We screened 10 crystals of space group Imm2 for an effective electron mass of 0.840 mₑ, within 0.030 mₑ, by calculating one candidate at a time with GFN1-xTB in tblite 0.8.0. Prior calculations supplied the band gap for the candidates, which is tabulated as follows.

```
candidate  band gap (eV)
W3MoS8              1.42
Si4GeC5             2.05
AlB3P2N2            0.59
SiC3                0.79
B3AsP2              1.77
B3PN2               3.20
GeSnC14             1.23
B3As2P              1.49
GaB3P2N2            0.76
B5P3N2              2.12
```

Candidates were chosen according to earlier findings for crystals of space group Imm2, in which a larger band gap mostly accompanied a smaller effective electron mass.

For B3PN2, calculated first, the effective electron mass came out as 0.647 mₑ. This result was too low, so a crystal with a smaller band gap was taken next: Si4GeC5, with 2.05 eV, gave 0.415 mₑ. Contrary to the guiding tendency, the result for Si4GeC5 moved away from the target. Factors other than the band gap evidently played a role, and the search continued. To raise the result, we selected W3MoS8, whose band gap of 1.42 eV was smaller, and obtained 0.829 mₑ. This value fell within the tolerance, so the crystal was accepted and the search was concluded.